Effective electron mass across crystals that contain nitrogen: a search for a target value

The target is an effective electron mass of 0.306 mₑ, with a tolerance of 0.030 mₑ. We compute candidates from 9 crystals that contain nitrogen one after the other, using HSE06 in VASP.

The following table gives the band gap of the candidates, as obtained in earlier calculations.

```
candidate	band gap (eV)
ZnSiN2 (R-3m)	3.8
CsNO3 (R3m)	5.3
MgZn3C4N8 (C2)	4.9
ZnAlSeN (R3m)	0.3
Si3Sn3N8 (Pm)	3.0
Sc6AsN5 (P31m)	2.8
ZnSiN2 (Pna2_1)	4.8
AlIn2Si3C3N3 (P31m)	3.4
MgCN2 (I-42d)	5.4
```

Among crystals that contain nitrogen, a larger band gap mostly goes with a larger effective electron mass, according to earlier results. We use this to pick the next candidate. We begin with ZnSiN2 (Pna2_1) and find 0.348 mₑ. To lower the result, we pick ZnSiN2 (R-3m), whose band gap is smaller at 3.8 eV. The calculation gives 0.412 mₑ. Against the rule of thumb, ZnSiN2 (R-3m) takes us further from the target, so the band gap alone does not decide. The search goes on. Since the result is too high, we go to a smaller band gap: AlIn2Si3C3N3, at 3.4 eV, gives 0.298 mₑ. This crystal matches the target of 0.306 mₑ, and the search stops after three runs.